The search determines the biaxial strain in the (110) plane at which the strain normal to the plane of Hf2N (rutile) reaches 0.93 % to within 0.20 %, using PET-OMat-S calculations in UPET. Values exist only at -2.4, -1.2, +1.2 and +2.4 %, with no intermediate settings.

At +2.4 % the result is -1.96 %. With the current value too low, the search moves to -1.2 %, because a crystal that is stretched in a plane usually gets thinner across it. This setting gives 0.86 %. The result matches the target of 0.93 % within the tolerance, so the search ends after two runs.